# Screening chlorine-doped crystals for a wanted value of substitution energy

Problem: which of 12 chlorine-doped crystals has a substitution energy of -0.97 eV, within 0.20 eV? I calculate the substitution energy with MACE-MPA-0 in MACE, one candidate at a time.

The table below shows the distance to the site's neighbours for every candidate, taken from earlier calculations.

| candidate | crystal structure | defect | mean distance to neighbours (Å) |
|---|---|---|---|
| HfTiSe2S2 | – | Cl-doped, sheet, cell of 36 atoms | 2.6695 |
| Zr4HfN5 | I4/m | Cl-doped, cell of 40 atoms | 2.5266 |
| Sn3PbTe4 | Cmmm | Cl-doped, cell of 32 atoms | 3.2648 |
| TaSeS | – | Cl-doped, sheet, cell of 36 atoms | 2.5896 |
| Zn2CdSeS2 | Imm2 | Cl-doped, cell of 30 atoms | 2.6768 |
| HfTiSbP | P6_3mc | Cl-doped, cell of 32 atoms | 2.6396 |
| Mg3TeSeS | Imm2 | Cl-doped, cell of 30 atoms | 2.8461 |
| ScAl2InO6 | P-3m1 | Cl-doped, cell of 40 atoms | 2.2428 |
| Cd3SeS2 | P3m1 | Cl-doped, cell of 24 atoms | 2.8309 |
| Nb2SnC | P6_3/mmc | Cl-doped, cell of 32 atoms | 2.4557 |
| LiGaS2 | I-42d | Cl-doped, cell of 32 atoms | 2.5495 |
| TiRu3O8 | Cmmm | Cl-doped, cell of 24 atoms | 2.2537 |

I choose using a trend from earlier results for chlorine-doped crystals: where the distance to the site's neighbours is larger, the substitution energy is mostly lower.

1. I start with Cl-doped Zn2CdSeS2, whose substitution energy comes out as -0.19 eV.
2. To bring the value down I need a larger distance to the site's neighbours, so I calculate Cl-doped Cd3SeS2 (2.8309 Å) and find -0.17 eV.
3. The result for Cl-doped Cd3SeS2 moved away from the target, against the rule of thumb. So the distance to the site's neighbours is not all that counts, and I continue the search. To bring the value down I need a larger distance to the site's neighbours, so I calculate Cl-doped Mg3TeSeS (2.8461 Å) and find 0.28 eV.
4. This is against the rule of thumb: Cl-doped Mg3TeSeS lies further from the target. Other factors besides the distance to the site's neighbours matter, so I keep searching. To bring the value down I need a larger distance to the site's neighbours, so I calculate Cl-doped Sn3PbTe4 (3.2648 Å) and find -0.77 eV.

This crystal meets the requirement, and the search ends.